Screening of films with (10-10) faces for a specified surface energy

The question is which of 11 films with (10-10) faces has a surface energy of 1.196 J/m², within 0.060 J/m². The surface energy is calculated with PET-MAD-S 1.6 in UPET, one candidate at a time.

The mean nearest-neighbour distance of each candidate is known from earlier calculations and is listed in the following table.

```
candidate,crystal structure,film,mean nearest-neighbour distance (Å)
Al6Cu2Ru(10-10),P-3m1,3.5 Å,2.4107
ZrTaB2(10-10),R-3m,3.9 Å,2.1454
ZrV2N3(10-10),P-3m1,5.2 Å,1.8978
Mg2ZnO3(10-10),P-3m1,5.2 Å,1.9449
ScAgGe(10-10),P-62m,7.9 Å,2.6846
MnCu(10-10),R-3m,3.5 Å,2.2656
Li2Ga4PtRh(10-10),R-3m,6.3 Å,2.5455
ZnS(10-10),wurtzite,9.8 Å,2.2736
AgPt(10-10),R-3m,6.5 Å,2.7251
Ti3Be2Ga(10-10),P-3m1,7.3 Å,2.4451
Al5GaN6(10-10),P31m,9.4 Å,1.8405
```

For films with (10-10) faces, earlier calculations indicate that the surface energy is mostly lower where the mean nearest-neighbour distance is larger. The search made use of this.

1. The search begins with Mg2ZnO3(10-10), which gives 2.544 J/m².
2. As the value is above the target, Li2Ga4PtRh(10-10) is chosen next for its larger mean nearest-neighbour distance of 2.5455 Å, and it gives 1.157 J/m².

This crystal is therefore the one that was sought, and the search ended there.